Among 11 bismuth-doped crystals, we looked for one with a change in volume per atom of 2.99 %, within 0.10 %. The change in volume per atom was calculated with PBEsol in CP2K, candidate by candidate.

The distance to the site's neighbours of every candidate was already known from earlier calculations. Here they are.

```
candidate   crystal structure                                                             defect  mean distance to neighbours (Å)
SnPbTeS                   R3m                                         Bi-doped, cell of 28 atoms                            3.166
Cu2HgSnSe4              I-42m                                         Bi-doped, cell of 40 atoms                            2.813
Si2Ge3Sn                 P3m1                                         Bi-doped, cell of 24 atoms                            2.733
GeSn2Te2Se               P3m1                                         Bi-doped, cell of 24 atoms                            2.940
Cd2SnO4                  Imma                                         Bi-doped, cell of 28 atoms                            2.296
TiTeO                    P3m1                                         Bi-doped, cell of 27 atoms                            2.592
Ge2TeS                     Pm  Bi-doped, −1% biaxial strain in the (001) plane, cell of 32 atoms                            2.929
InCdSbTe                  R3m                                         Bi-doped, cell of 28 atoms                            2.903
CdSnAs2                 P-4m2                                         Bi-doped, cell of 32 atoms                            2.904
Sn3PbTe4                 Cmmm                                         Bi-doped, cell of 32 atoms                            3.183
CdHg4Te5                I-4m2                                         Bi-doped, cell of 30 atoms                            3.072
```

The choice followed earlier results for bismuth-doped crystals. In these, the change in volume per atom was mostly smaller where the distance to the site's neighbours was larger.

The search began with Bi-doped InCdSbTe, which gave 0.70 %.

Too low. The next candidate needed a smaller distance to the site's neighbours. Bi-doped TiTeO had 2.592 Å and gave 2.53 %.

That was too low. So a crystal with a smaller distance to the site's neighbours came next: Bi-doped Cd2SnO4, with 2.296 Å. It gave 2.92 %.

This was the crystal we were looking for. The search stopped.